# Locating the strain along [001] under uniaxial stress at which Al2GaB2N5 (Cm) reaches a target transverse strain

The target is a transverse strain of -0.34 % for Al2GaB2N5 (Cm), with a tolerance of 0.06 %. We vary the strain along [001] under uniaxial stress and calculate each setting with SevenNet-l3i5 in SevenNet 0.13.0. The choice is limited to -2, -1, +1 and +2 %. Runs at other settings are not possible.

The search begins at -1 %, with a result of 0.33 %. The result so far is too high, and a crystal that is stretched in one direction usually shrinks across it. On that basis the search continues with +2 %, which returns -0.61 %. The last two points, joined by a straight line, suggest about +1.1 %. We take the nearest available setting, +1 %, which gives -0.31 %. The result lies within the tolerance, which completes the search after three runs.